**Finding the strain along [010] under uniaxial stress that gives TiSi2 (Fddd) a wanted transverse strain**

At which strain along [010] under uniaxial stress does the transverse strain of TiSi2 (Fddd) reach -0.040 %, within 0.009 %? This is answered with PBEsol calculations in the unnamed plane-wave code. The available settings are -1.5, -0.75, +0.75 and +1.5 %. Runs at other values are not possible.

We start at -1.5 % and obtain 0.098 %. Current value: too high. Because a crystal that is stretched in one direction usually shrinks across it, the search moves toward -0.75 %. Result: 0.048 %.

From the last two results, a straight line meets the target at roughly +0.57 %. The run at +0.75 %, the closest available, gives -0.044 %. Since this lies within the tolerance, the setting is accepted and the search ends.

Below is the full list of runs, in the same order as they were made.

| strain (%) | transverse strain (%) |
|---|---|
| -1.5 | 0.098 |
| -0.75 | 0.048 |
| 0.75 | -0.044 |